The task is to find a pressure for TaNbN2 (C2/m). At that pressure, the lattice parameter a should be 10.3579 Å, within 0.0040 Å. Calculations with MACE-MPA-0 in MACE 0.3.16 answer this. The settings at which a calculation may be performed are restricted to 0, 1.5, 3 and 6 GPa.

At 0 GPa, the first run yields 10.4039 Å.

So far the result was too high. It is known that pressure usually shortens the lattice parameters. That pointed to 3 GPa as the next setting. The run gave 10.3604 Å. The target is met within the tolerance. That ends the search after two runs.